The aim is to find, among 11 crystals that contain oxygen, a crystal whose band gap equals 3.71 eV to within 0.10 eV. Candidates are evaluated successively by HSE06@PBE calculations with GPAW. The crystal structures were relaxed beforehand with PBEsol. For every candidate, the mean atomic mass is available beforehand and is summarized in the table.

<table>
<tr><th>candidate</th><th>structure</th><th>mean atomic mass (u)</th></tr>
<tr><td>Li2Ta2SiGeO10</td><td>C2</td><td>40</td></tr>
<tr><td>CsLaAu4O8</td><td>I-4</td><td>85</td></tr>
<tr><td>Ta2SbAsO8</td><td>P1</td><td>57</td></tr>
<tr><td>GeSnO4</td><td>Cmmm</td><td>43</td></tr>
<tr><td>MgZnGeO4</td><td>Imma</td><td>32</td></tr>
<tr><td>Mg3ZnS3O</td><td>Amm2</td><td>31</td></tr>
<tr><td>CaSn2PbO6</td><td>P4/mmm</td><td>58</td></tr>
<tr><td>LiP2HO6</td><td>R32</td><td>17</td></tr>
<tr><td>CO2</td><td>P4_12_12</td><td>15</td></tr>
<tr><td>Cs2CdS2O6</td><td>R-3m</td><td>49</td></tr>
<tr><td>Li2TaNbO6</td><td>C2</td><td>38</td></tr>
</table>

Among crystals that contain oxygen, previous calculations indicate that a higher mean atomic mass generally accompanies a smaller band gap, and the selection is made accordingly.

For the first candidate, GeSnO4, the calculation yields 2.76 eV.

The result being too low, the search proceeds to MgZnGeO4, whose mean atomic mass of 32 u is lower. It returns 3.73 eV.

This crystal is therefore the one sought, and the search ends after two runs.